To determine the strain along [001] under uniaxial stress at which SiC (zinc blende) attains a mean nearest-neighbour distance of 1.893 Å, within 0.001 Å, a series of Tersoff calculations was carried out in LAMMPS. Calculations are available only at -1, 0, +1 and +2 %, so the search is confined to these settings.

Starting at 0 %, the calculation gives 1.888 Å. It is known that stretching a crystal usually moves its atoms apart. As the result so far was too low, the search continued with +1 %, yielding 1.891 Å. From the last two runs, a linear estimate puts the target at roughly +1.7 %. The closest setting that can be used is +2 %, where the value is 1.894 Å. This is close enough to the target of 1.893 Å, and the search ended after three runs.